The question is at which strain along [11-20] under uniaxial stress the mean nearest-neighbour distance of Cd (hcp) reaches 3.0932 Å, within 0.0009 Å. We answer it with PBE calculations in SIESTA. Keep in mind that calculations are possible at 0, +0.75, +1.5 and +2.25 % and at no other settings.

At 0 %, the first calculation gives 3.0807 Å.

Known from physics: stretching a crystal usually moves its atoms apart. With the current value too low, the search moves to +0.75 % and obtains 3.0827 Å.

The direction was right, but the step was too short. The next run is at +2.25 %, further on. It gives 3.0996 Å.

Drawing a straight line through the last two results, we expect the target near +1.68 %. The closest setting we can use is +1.5 %. It gives 3.0933 Å.

The result is within the tolerance, which completes the search. In total we made four runs.